Control of the mean nearest-neighbour distance of CdRh2Sn (Heusler) by the pressure

For CdRh2Sn (Heusler), we search for the pressure that gives a mean nearest-neighbour distance of 2.7605 Å, within 0.0020 Å, using PET-MAD-S 1.6 as implemented in UPET. We compute this quantity only at 0, 2.5, 5 and 7.5 GPa.

At 0 GPa, the calculation yields 2.7756 Å. Because pressure usually brings the atoms closer together and the present value is too high, we choose 5 GPa as the next setting. It gives 2.7459 Å. A linear estimate from the last two runs puts the target near 2.5 GPa, so we run at 2.5 GPa, the closest available setting, and obtain 2.7602 Å. This result lies within the tolerance, and the search ends.